Finding the biaxial strain in the (010) plane that gives CuBiO2 (Immm) the wanted density

The goal is a density of 7.544 g/cm³, within 0.010 g/cm³, for CuBiO2 (Immm). The setting to adjust is the biaxial strain in the (010) plane, and each run uses LAK in VASP 6.6.1. For this exercise, the available settings are limited to -2.25, -1.5, -0.75 and 0 %.

The first run, at 0 %, gives 7.282 g/cm³. So far the result is too low, and it is known that stretching a crystal usually lowers its density. The search therefore continues with -1.5 % and obtains 7.455 g/cm³.

Taking a straight line through the last two points, the target falls at about -2.27 %. Running at the nearest setting, -2.25 %, gives 7.546 g/cm³. That is close enough to 7.544 g/cm³ to lie within the tolerance, so the search stops after three runs.